## Setting the volume per atom of SrZn2Ge2 (I4/mmm) through the choice of pressure

At which pressure does the volume per atom of SrZn2Ge2 (I4/mmm) come to 19.93 Å³, within 0.02 Å³? This is determined with r2SCAN in GPAW 26.7.0. Calculations are available only at 0, 0.5, 1 and 1.5 GPa.

We start at 0 GPa, which gives 20.23 Å³. Because pressure lowers the volume per atom, a value that is too high calls for 1 GPa. This gives 19.93 Å³. The result matches the target of 19.93 Å³ within tolerance, and no further runs are needed.